This search finds the pressure for which Zr3NbO8 (R-3m) reaches a lattice parameter a of 3.542 Å, with a tolerance of 0.002 Å. Runs use PBEsol in VASP 6.6.1. The answer must come from runs at 0, 2.5, 5 and 7.5 GPa, since these are the only settings that can be computed.

Run 1 is at 7.5 GPa: 3.533 Å. Pressure usually shortens the lattice parameters. As the value is too low, 5 GPa is the next setting to try. It gives 3.543 Å. With this result inside the tolerance, the search ends. It took two runs.